Screening crystals of space group P-31m that contain oxygen by minimum direct gap

From 13 crystals of space group P-31m that contain oxygen, find one with a minimum direct gap of 3.155 eV, to within 0.100 eV. Candidates are calculated singly with PBEsol in VASP.

Given data: the formation energy of every candidate, taken from earlier calculations.

\begin{tabular}{lr}
\hline
candidate & formation energy (eV/atom) \\
\hline
SrBi2O6 & -1.46 \\
CaSb2O6 & -2.01 \\
Li3AlGa2O6 & -2.25 \\
Al5InAg6O12 & -1.88 \\
CdPbSb4O12 & -1.49 \\
BaSb2O6 & -2.02 \\
ZrGe2O6 & -2.35 \\
La2MoO6 & -2.70 \\
MgPbSb4O12 & -1.67 \\
SnSb2O6 & -1.47 \\
BaCaSb4O12 & -2.00 \\
In2MoO6 & -1.72 \\
CaTa2O6 & -3.07 \\
\hline
\end{tabular}

To choose the next candidate, use the trend seen earlier for crystals of space group P-31m that contain oxygen: those with a higher formation energy mostly have a smaller minimum direct gap.

For BaCaSb4O12, the first candidate, the calculation gives 3.002 eV.

Too low. Next is BaSb2O6, chosen for its lower formation energy of −2.02 eV/atom, and it gives 3.178 eV.

The search therefore ends here, after two runs, with the crystal that reaches 3.155 eV.